Selection by band gap among crystals of space group Cm that contain oxygen

From a set of 12 crystals of space group Cm that contain oxygen, a crystal with a band gap of 1.9 eV, within 0.1 eV, is to be found by successive LDA calculations with GPAW. The crystal structures had been relaxed beforehand with PBE.

The table below lists the previously known mean atomic mass of each candidate.

| candidate | mean atomic mass (u) |
|---|---|
| MgCd2O3 | 49.52 |
| Sc3AlO6 | 25.78 |
| TiSiN2O | 23.99 |
| ScGa3O6 | 35.01 |
| Hf4SN4O | 81.80 |
| Al2GaInSiO8 | 30.35 |
| SiGeN2O | 28.95 |
| AlGa2InO6 | 37.72 |
| ZnGeSn2O4 | 54.93 |
| Zr4SN4O | 46.90 |
| MgZn2O3 | 33.84 |
| SiO2 | 20.03 |

Among crystals of space group Cm that contain oxygen, a smaller band gap has mostly been found together with a higher mean atomic mass in earlier work. The selection is guided accordingly. The first candidate, ZnGeSn2O4, yields a band gap of 1.2 eV. A lower mean atomic mass is sought next because the value is too low, and Zr4SN4O, with a mean atomic mass of 46.90 u, gives 1.9 eV. This crystal is therefore the one sought, and the search was ended after two runs.